Finding the pressure that gives LuSc2AlO6 (P-6m2) a set lattice parameter a

Using VASP with r2SCAN, we change the pressure for LuSc2AlO6 (P-6m2) until its lattice parameter a lies within 0.0020 Å of 3.4038 Å. No setting other than 0, 1.5, 3 and 6 GPa can be run.

The run at 1.5 GPa comes first and returns 3.4277 Å.

The current result is too high. Because pressure usually shortens the lattice parameters, the step goes to 6 GPa. It gives 3.4043 Å.

The result is close enough to 3.4038 Å, and the search ends here.